The question here is which biaxial strain in the (100) plane gives Al2GaP3 (I-4m2) a density of 2.928 g/cm³, within 0.008 g/cm³. It is answered by a series of LDA calculations in GPAW. Calculations are available only at the settings -2, -1, 0, +1 and +2 %.

At 0 %, the first calculation yields 2.984 g/cm³. It is established that stretching a crystal usually lowers its density. Since the value so far is too high, the search moved to +2 %, where the calculation gave 2.903 g/cm³.

The last two results, joined by a straight line, point to about +1.4 %. Since the nearest available setting is +1 %, the next run is made there. It gives 2.944 g/cm³. No setting satisfies the tolerance in this case. The results for +1 % and +2 %, which are neighbours among the available settings, bracket the target of 2.928 g/cm³ without either coming close enough. The best of them is +1 %, with 2.944 g/cm³. On a straight line between the two results, the target corresponds to about +1.4 %.

The complete sequence of runs is shown in the table that follows, from first to last.

```
strain (%)  density (g/cm³)
0                     2.984
2                     2.903
1                     2.944
```